Our goal here is a volume per atom of 12.234 Å³ for Al2CoRu (I4/mmm), within 0.009 Å³. We vary the strain along [100] under uniaxial stress and calculate each setting with PBEsol in VASP 6.6.1. The settings we can actually compute are -1, 0, +1 and +2 %, and that is the full list.

At +2 %, our first calculation gives 12.419 Å³. Right now we are too high. Here the physics helps: stretching a crystal usually gives it more volume. That points us to +1 %, which gives 12.353 Å³. Fitting a straight line to the last two results, we land at roughly −0.8 %. The closest setting is −1 %, and there we get 12.230 Å³. Close enough: the result sits within the tolerance, so the search ends here.